For CsKMgSe2 (P-4m2), the pressure is sought at which the minimum direct gap equals 3.04 eV to within 0.01 eV. The minimum direct gap is calculated with HSE06@PBE using GPAW. Prior to these calculations, all structures had been relaxed using r2SCAN. Only the settings 0, 1.5, 3 and 4.5 GPa were available for the calculations.

The initial run at 1.5 GPa returned 2.86 eV. As the value is too low and the direction is not yet known, a second point was calculated at 0 GPa. The result was 2.64 eV. A straight line through the last two runs reaches the target at about 2.7 GPa. The nearest available setting, 3 GPa, gave 3.02 eV. The target was approached but not reached. The next run was therefore made further along, at 4.5 GPa, and it gave 3.04 eV. The result agrees with the target of 3.04 eV within the tolerance, so no further runs are needed. The search took four runs.

A complete record of the runs, arranged in the order in which they were performed, is given below.

```
pressure (GPa),minimum direct gap (eV)
1.5,2.86
0,2.64
3,3.02
4.5,3.04
```